The biaxial strain in the (0001) plane required for a chosen effective hole mass in MgCdTe2 (P3m1)

Find the biaxial strain in the (0001) plane for which the effective hole mass of MgCdTe2 (P3m1) is 0.393 mₑ, to within 0.006 mₑ. The effective hole mass comes from PBEsol calculations in VASP 6.6.1. The available settings are -1.6, -0.8, 0 and +0.8 %. There are no runs at any other setting.

The first run is at 0 % and gives 0.296 mₑ. -0.8 % next, since the result is too low and a single run shows no direction. It gives 0.285 mₑ. Wrong direction. We go to +0.8 %, on the other side, and get 0.396 mₑ. That meets the target of 0.393 mₑ within the tolerance, which ends the search.